At which biaxial strain in the (001) plane does the shear modulus of GeO2 (rutile) reach 142.0 GPa, within 0.5 GPa? Calculations with PBEsol in Quantum ESPRESSO answer this. Values are available at -3.6, -2.4, -1.2 and 0 %. Other settings have no entries.

At 0 %, the first run gives 131.1 GPa. At the end setting of the first run, the value was too low. So the search can only move one way. -2.4 % comes next, with a result of 138.8 GPa. A straight line through the last two runs reaches the target at about -3.4 %. The nearest available setting is -3.6 %. It gives 141.7 GPa. The result is within the tolerance, so no further run is needed.